### Determination of the share of Ca replaced by Zn at which CaTe (NiAs type) attains a given lattice parameter c

Calculations with PBEsol in VASP are used to determine the share of Ca replaced by Zn at which the lattice parameter c of CaTe (NiAs type) equals 7.0065 Å, within 0.0500 Å. It is assumed that runs are possible at 0, 33.3, 50, 83.3 and 100 % and at no other settings.

First, the calculation is carried out at 0 %. The result is 7.5615 Å. At the first setting, which lies at one end of those available, the value is too high. It follows that the next candidate is 50 %. This run gives 6.9892 Å.

This value is accepted, as it lies within the tolerance of the target. From interpolation between the runs, the setting for exactly 7.0065 Å is estimated to be about 48.5 %.